**Selecting from crystals of space group C222 by density**

Which of 10 crystals of space group C222 has a density of 2.592 g/cm³, within 0.200 g/cm³? We calculate the density for one candidate at a time, with PBE in the unnamed code. Each candidate comes with a known mean atomic mass, listed below.

| candidate | mean atomic mass (u) |
|---|---|
| TiMo3Ge8 | 76.4 |
| Zr3TiGe8 | 75.2 |
| ZrTi3Ge8 | 68.0 |
| Ti3TaSi8 | 45.8 |
| Ga2N | 51.2 |
| ZrTi3Si8 | 38.3 |
| ZrSi2O6 | 27.0 |
| HfSi2O6 | 36.7 |
| TiTa3Ge8 | 97.6 |
| GaP | 50.3 |

The choice follows a trend from earlier results for crystals of space group C222: a higher mean atomic mass mostly comes with a higher density.

1. The search begins with Ti3TaSi8, at a density of 5.321 g/cm³.
2. We need a lower value, so we move to a lower mean atomic mass. ZrSi2O6 has 27.0 u and gives 2.578 g/cm³.

That matches the target of 2.592 g/cm³, and we stop here after two runs.